Which of 14 crystals of space group Cm has a band gap of 1.66 eV, within 0.20 eV? The band gap is calculated for one candidate at a time with MS2 in GPAW. The structures used here come from an earlier relaxation with PBEsol.

For each candidate, the mean atomic mass is known in advance, as listed below.

```
candidate,mean atomic mass (u)
Si8Ge5C3,39.0
Sr3La4,116.9
Al2Ga2SbAs2P,62.0
Ga4SbAs2P,72.7
Zn10TeSe8S,72.3
MgZnHgSe3,87.9
Al4SbAs2P,51.3
Sc2SiGeO7,27.5
Al4SbAs3,56.8
Al4GaAs2P3,42.0
Y2SiGeO7,35.5
GeSn2C,80.5
Zn2SeS,60.4
Ga3InP4,56.0
```

Among crystals of space group Cm, a higher mean atomic mass has in earlier results mostly gone together with a smaller band gap. The search draws on this tendency. The first candidate is Sc2SiGeO7. Its band gap comes out as 5.05 eV. The value lies above the target. A higher mean atomic mass is called for, and GeSn2C, at 80.5 u, gives 0.00 eV. The straight line through the previous two results points to a mean atomic mass of about 63.1 u. The nearest candidate left is Al2Ga2SbAs2P, whose mean atomic mass is 62.0 u. The result is 1.06 eV. The last two results define a straight line. It reaches the target at a mean atomic mass of roughly 51.5 u, so Al4SbAs2P, at 51.3 u, is next. Its value is 1.20 eV. The next candidate, Al4GaAs2P3, has a lower mean atomic mass of 42.0 u, since the last result was too low. It gives 1.63 eV. The tolerance is satisfied. The search ends with this crystal.